The volume per atom of Cr2Te3 (R-3) and the biaxial strain in the (11-20) plane needed to hit the target

The question was what biaxial strain in the (11-20) plane brings the volume per atom of Cr2Te3 (R-3) to 23.37 Å³, give or take 0.03 Å³. I searched for the answer with PBEsol in the unnamed plane-wave code. Any run I do has to be at one of -1, -0.5, 0, +0.5 and +1 %, as no other settings are possible.

The first calculation was at 0 %. It came out at 23.69 Å³. The last result was too high, and since stretching a crystal usually gives it more volume, -1 % was the sensible next setting. That run gave 23.39 Å³. Close enough to the target, so I stopped here.